The search runs over 12 crystals of space group Fdd2. The target mean nearest-neighbour distance is 3.710 Å, within 0.040 Å. One candidate at a time gets a PBEsol calculation in GPAW 26.7.0.

Before any run, we have the mean atomic mass of each candidate. It is listed below.

```json
[
  {"candidate": "TiP2S6", "mean atomic mass (u)": 33.6},
  {"candidate": "Hf2Al3", "mean atomic mass (u)": 87.6},
  {"candidate": "Sr3As2", "mean atomic mass (u)": 82.5},
  {"candidate": "ZrP2S6", "mean atomic mass (u)": 38.4},
  {"candidate": "P2Se5", "mean atomic mass (u)": 65.3},
  {"candidate": "HfP2S6", "mean atomic mass (u)": 48.1},
  {"candidate": "Sb2Se5", "mean atomic mass (u)": 91.2},
  {"candidate": "LiPb", "mean atomic mass (u)": 107.1},
  {"candidate": "GePbAs2", "mean atomic mass (u)": 107.4},
  {"candidate": "Cs2Te", "mean atomic mass (u)": 131.1},
  {"candidate": "As2Se5", "mean atomic mass (u)": 77.8},
  {"candidate": "VGeSn", "mean atomic mass (u)": 80.8}
]
```

We can lean on earlier results for crystals of space group Fdd2. In those, the mean nearest-neighbour distance is mostly larger where the mean atomic mass is higher. So we pick candidates with that in mind.

The search begins with TiP2S6. Its mean nearest-neighbour distance is 2.072 Å. Below target. We go to Cs2Te, with its higher mean atomic mass of 131.1 u, and get 3.695 Å. This is close enough to 3.710 Å. So this crystal is the one we wanted.